At which biaxial strain in its plane does the band gap of W2TeSe3 (single layer) come to 1.31 eV, within a tolerance of 0.02 eV? To answer this, a series of PBE calculations was run in VASP. Calculations are available only at 0, +0.8, +1.6 and +3.2 %, so the answer can be given only in terms of these settings.

A first calculation at +1.6 % gives a value of 1.24 eV. This value is below the target, and to find out which way to proceed a second run is made at +3.2 %, which gives 1.06 eV.

The last two runs, joined by a straight line, suggest that the target lies at about +0.98 %. The next run therefore uses +0.8 %, the nearest setting available, and gives 1.32 eV. Since this agrees with the target of 1.31 eV within the tolerance, no further runs are needed.